We searched 9 crystals that contain gadolinium for one with a formation energy of -0.758 eV/atom, within 0.090 eV/atom. Each candidate was calculated in turn with SevenNet-0 in SevenNet.

We list below the volume per atom of each candidate. The values come from earlier calculations.

```
candidate	structure	volume per atom (Å³)
Gd3AlC	Pm-3m	24.055
GdGaO3	R-3c	11.560
Gd2AuBi4	P-4m2	29.276
Gd2AuAs4	P-4m2	22.257
LaGdP2O8	I-4m2	13.389
KGdS2	R-3m	26.889
Gd2AuSb4	P-4m2	27.163
GdInO3	C2/m	14.921
GdMg2	cubic Laves	26.412
```

Earlier results for crystals that contain gadolinium show that those with a larger volume per atom mostly have a higher formation energy. We used this to guide the choice.

1. The first candidate is LaGdP2O8. Its formation energy is -3.046 eV/atom.
2. To raise the result, we chose Gd2AuSb4, whose volume per atom is larger (27.163 Å³). This gives -0.742 eV/atom.

This is the crystal that was sought.